The biaxial strain in the (0001) plane is varied until the mean nearest-neighbour distance of Li2TaNbO6 (R3) comes to 1.9735 Å, within 0.0020 Å. The runs use PBE in the unnamed plane-wave code. The search is limited to the settings 0, +1.5, +3 and +4.5 %, since runs are possible there and nowhere else.

The first run, at 0 %, gives 1.9586 Å. The current result is too low, and stretching a crystal usually moves its atoms apart. The search therefore continues with +3 %, which gives 1.9871 Å. A straight line through the last two points crosses the target at about +1.6 %. Of the available settings, +1.5 % is nearest. It gives 1.9736 Å. That meets the target within the tolerance, so the search finishes with three runs.